Which of 11 crystals of space group Cc has a band gap of 2.911 eV, to within 0.100 eV? Calculations with r2SCAN in VASP, one candidate at a time, answer this.

From previous calculations, the mean nearest-neighbour distance of each candidate is as follows.

| candidate | mean nearest-neighbour distance (Å) |
|---|---|
| AlGa2N3 | 1.91 |
| PNO | 1.57 |
| TiMoN2 | 2.13 |
| SiC3 | 1.65 |
| HfGeN2O | 1.82 |
| WSnO5 | 1.87 |
| ZnSiAsP | 2.31 |
| AlGa2As3 | 2.45 |
| AgHgPS3 | 2.24 |
| NbVO5 | 1.78 |
| Ga2S3 | 2.25 |

For crystals of space group Cc, previous results suggest that the band gap is usually smaller when the mean nearest-neighbour distance is larger. This steers the search.

We start with AgHgPS3, which gives 1.409 eV.

The result is too low. Choosing a smaller mean nearest-neighbour distance, we take AlGa2N3, whose mean nearest-neighbour distance is 1.91 Å, and get 2.979 eV.

This crystal is the one sought, which ends the search after two runs.